Sought is the one among 11 crystals of space group Fm-3m whose band gap equals 0.457 eV within 0.100 eV. Each candidate is calculated in turn with mBJ using VASP 6.6.1. The crystal structures were relaxed with r2SCAN before these calculations. Known values of mean atomic mass for all candidates:

| candidate | mean atomic mass (u) |
|---|---|
| Ca3WO6 | 40 |
| WPb3O6 | 90 |
| Tl2SnI6 | 143 |
| Ba2NiWO6 | 61 |
| Cs2AgBiF6 | 70 |
| Ba2LiReO6 | 56 |
| Sr2NbInO6 | 48 |
| Sr2TaInO6 | 57 |
| Rb2AgBiCl6 | 70 |
| Ba2InSbO6 | 61 |
| NiWPb2O6 | 75 |

For crystals of space group Fm-3m, earlier results point to a trend: a higher mean atomic mass mostly comes with a smaller band gap. The choice of candidates follows it.

The search begins with Sr2NbInO6, which gives 4.520 eV.

The next candidate, WPb3O6, has a higher mean atomic mass (90 u), as the last result was too high. It gives 1.210 eV.

Since the result is too high, the next candidate has a higher mean atomic mass. Tl2SnI6, with 143 u, gives 0.443 eV.

The target is met by Tl2SnI6, at 0.443 eV.